The question is at which biaxial strain in the (11-20) plane the in-plane stress of CrAuTe2 (P-3m1) reaches 0.7 GPa, within 0.1 GPa. We answer it with PET-OMat-S calculations in UPET. Any run has to use one of -2, -1, +1 and +2 %. Settings in between are not available.

The first calculation is at -1 %, and it gives -0.7 GPa.

We are too low at the moment. We know that more stretching needs more tensile stress. That points to +1 %, which gives 0.7 GPa. That is inside the tolerance. No further runs are needed.